### Selecting one of the crystals that contain magnesium by its volume per atom

Calculations with LAK in VASP 6.6.1 were made one candidate at a time to find which of 10 crystals that contain magnesium had a volume per atom of 32.020 Å³, with a tolerance of 0.500 Å³.

For every candidate, the mean atomic mass had been known beforehand. The values are given below.

```
candidate         structure  mean atomic mass (u)
Mg5Au                   R32                    53
MgSnN2                  R3m                    43
MgZr2O5                Cmcm                    36
MgCd3                  R-3m                    90
KMgF3      cubic perovskite                    24
Mg2CdPb               F-43m                    92
BaMgGa               P4/nmm                    77
MgCdSeS                Pmm2                    62
Mg10GaTl                 C2                    43
MgAg              CsCl type                    66
```

Earlier results for crystals that contain magnesium had shown that those with a higher mean atomic mass mostly had a larger volume per atom, and this guided the choice.

For Mg10GaTl, the first candidate, the volume per atom was 22.014 Å³.

Since the result was too low, the search moved to BaMgGa, a crystal with a higher mean atomic mass of 77 u. Its value was 31.706 Å³.

This crystal matched the target, and the search was complete after two runs.